How the biaxial strain in the (11-20) plane was adjusted to set the density of Zr2TlC (P6_3/mmc)

We searched for the biaxial strain in the (11-20) plane at which Zr2TlC (P6_3/mmc) had a density of 9.05 g/cm³, allowing a deviation of 0.04 g/cm³. All runs used PET-OMAD-S in UPET. We could only run calculations at -3, -1.5, 0, +1.5 and +3 %, so we limited the search to these settings.

We started at +3 % and got 8.79 g/cm³.

At this point the value was too low. We knew that stretching a crystal usually lowers its density, so we chose +1.5 % as the next setting, on the side that this pointed to. It gave 8.98 g/cm³.

That step was in the right direction but too short, so we continued to 0 %. It gave 9.18 g/cm³.

Neither 0 % nor +1.5 % gave a result within the tolerance, although the target of 9.05 g/cm³ fell between them, and no setting lay between these two. The best we could do was +1.5 %, at 8.98 g/cm³. Drawing a straight line between the two results, we estimated that the target would be reached at about +1.0 %.